Finding the biaxial strain in the (001) plane that gives TiGeO4 (P-42_1m) the density we want

For TiGeO4 (P-42_1m), we look for the biaxial strain in the (001) plane that brings the density to 5.116 g/cm³, within 0.010 g/cm³. Each run uses PET-OMAD-S in UPET. The settings we can actually compute are -1.6, -0.8, 0, +0.8 and +1.6 %, and that is the full list.

We start at 0 % and get 5.168 g/cm³. Right now we are too high. Here the physics helps: stretching a crystal usually lowers its density. That points us to +1.6 %, which gives 5.060 g/cm³.

A straight line through the last two runs hits the target at about +0.77 %. The nearest setting we can use is +0.8 %, and it gives 5.114 g/cm³. We are within the tolerance now, so we can stop. In total it takes three runs.